Which of the 10 crystals that contain germanium has a density of 7.686 g/cm³, to within 0.200 g/cm³? Calculations with MS2 in GPAW 26.7.0 answer this, taking one candidate at a time. For every candidate the mean atomic mass is available in advance:

| candidate | mean atomic mass (u) |
|---|---|
| HfMnIrGe (F-43m) | 124.57 |
| SiGe (P-6m2) | 50.36 |
| LiIn2Ge (F-43m) | 77.30 |
| Ca6SiGeO2 (Fm-3m) | 37.32 |
| SrAlGeH (P3m1) | 47.06 |
| Ni3RuSi2Ge2 (Pm) | 59.82 |
| SiGe (wurtzite) | 50.36 |
| Mn3Ge (Cu3Au type) | 59.36 |
| SiGe (Pmna) | 50.36 |
| BeGeAs2 (I-42d) | 57.87 |

In earlier results for crystals that contain germanium, the density mostly rises with the mean atomic mass: a higher mean atomic mass goes with a higher density. The candidates are chosen accordingly.

Calculation begins with BeGeAs2, which gives 4.878 g/cm³.

Too low. Next: Ni3RuSi2Ge2, with a higher mean atomic mass (59.82 u). Result: 7.731 g/cm³.

With this result the crystal matches the target of 7.686 g/cm³ within the tolerance, and the search stops.